Which of 11 crystals that contain selenium has a minimum direct gap of 2.20 eV, within 0.08 eV? To find out, the minimum direct gap is calculated with r2SCAN+D3(BJ) in VASP, one candidate at a time. The structures themselves were not optimized in this step but had already been relaxed with PBEsol.

For every candidate, the mean atomic mass is known in advance and given in the following table.

```
candidate,mean atomic mass (u)
Cd5SeS4 (Cm),76.93
Zn3HgSe4 (Pm),89.08
ZnHgSe2 (P6_3mc),105.98
BaSeS3 (P2_1/m),62.50
Mg2Pb3SeS4 (Imm2),87.74
Cd5HgSe4S2 (P3m1),95.22
Zn5TeSe2S2 (Imm2),67.66
Zn5SeS4 (I-4m2),53.41
Mg3HgSe4 (Pm),73.67
Cd6Te2SeS3 (P3m1),92.07
GeSeS (P1),61.22
```

For crystals that contain selenium, previous calculations show that those with a higher mean atomic mass usually have a smaller minimum direct gap, and the search makes use of this trend. To start with, ZnHgSe2 is calculated and gives 0.29 eV. Being too low, the result points towards a lower mean atomic mass, so GeSeS is tried next. Its mean atomic mass is 61.22 u, and it yields 2.24 eV. That falls inside the tolerance, so this is the crystal the search set out to find.